Here the question is which of 12 crystals of space group R3m gives an elastic constant C13 of 51 GPa. A deviation of 2 GPa is allowed. The elastic constant C13 is calculated candidate by candidate, using PET-OMAD-S+D3(BJ) in UPET.

The volume per atom of every candidate is known from earlier calculations. Here they are.

<table>
<tr><th>candidate</th><th>volume per atom (Å³)</th></tr>
<tr><td>As2Te2S</td><td>23.0</td></tr>
<tr><td>Si7SnC8</td><td>10.8</td></tr>
<tr><td>Al4InP5</td><td>20.8</td></tr>
<tr><td>ScBi2SbS6</td><td>22.5</td></tr>
<tr><td>BiSbTe2S</td><td>27.9</td></tr>
<tr><td>Zn4CdS5</td><td>19.7</td></tr>
<tr><td>SnPbSb2</td><td>37.8</td></tr>
<tr><td>ZrSiC2</td><td>12.9</td></tr>
<tr><td>AsPTe2Se</td><td>23.0</td></tr>
<tr><td>MgSnN2</td><td>13.7</td></tr>
<tr><td>Al4B3As6N</td><td>16.5</td></tr>
<tr><td>Y2Al2Ga3N7</td><td>10.2</td></tr>
</table>

Earlier results for crystals of space group R3m show a trend. Those with a larger volume per atom mostly have a lower elastic constant C13. This guides the choice.

SnPbSb2 is calculated first. The result is 16 GPa.

The value is too low. The next crystal, BiSbTe2S, has a smaller volume per atom: 27.9 Å³. It gives 38 GPa.

A straight line through the last two results puts the target at a volume per atom of about 22.0 Å³. Among the crystals left, ScBi2SbS6 comes nearest, at 22.5 Å³. It gives 29 GPa.

Against the rule of thumb, ScBi2SbS6 moved the result away from the target. The volume per atom is not the only factor. The search continues. Since the value is too low, a candidate with a smaller volume per atom follows, namely Al4B3As6N with 16.5 Å³. The calculation gives 60 GPa.

The last two results define a straight line. That line meets the target at a volume per atom near 18.2 Å³. So Zn4CdS5 is next, at 19.7 Å³. It yields 49 GPa.

The search ends here. This crystal is the one sought.